Shear strain between [001] and [110] and the minimum direct gap of ZnO (zinc blende)

At which shear strain between [001] and [110] does the minimum direct gap of ZnO (zinc blende) reach 1.774 eV, within 0.007 eV? G0W0@PBE calculations in VASP answer this. Structures used here come from an earlier relaxation with PBEsol. The entries for this crystal cover 0, +1.8, +3.6 and +5.4 % and no other settings.

The first run, at +5.4 %, gives 1.722 eV. A value below the target at the end of the range leaves only one direction open. The run with +1.8 % comes next and gives 1.796 eV. Drawing a straight line through the last two runs puts the target near +2.9 %. The closest available setting is +3.6 %, which gives 1.761 eV. Settings +1.8 % and +3.6 % are adjacent and their results enclose the target of 1.774 eV. Neither lies within the tolerance, so the search ends without a match. The nearest result is 1.761 eV, from +3.6 %. Interpolating linearly gives about +2.9 %.